The thickness of a film with (001) faces is sought at which the work function of HfC (rock salt) comes to 3.95 eV, to within 0.02 eV. Runs use PBEsol with GPAW. The geometries were relaxed with LDA prior to these calculations. The answer is limited to the computed settings, which are 4.6, 6.9, 9.2 and 11.4 Å.

A first calculation at 9.2 Å yields 3.99 eV.

Above target, direction unknown: a run at 4.6 Å gives 3.09 eV.

Between 4.6 Å and 9.2 Å lies the target. At 6.9 Å, the result is 3.95 eV.

With this run the target of 3.95 eV is reached within the tolerance, after three runs in all.

The table below gives every run in the order it was made.

```json
[
  {"thickness (Å)": 9.2, "work function (eV)": 3.99},
  {"thickness (Å)": 4.6, "work function (eV)": 3.09},
  {"thickness (Å)": 6.9, "work function (eV)": 3.95}
]
```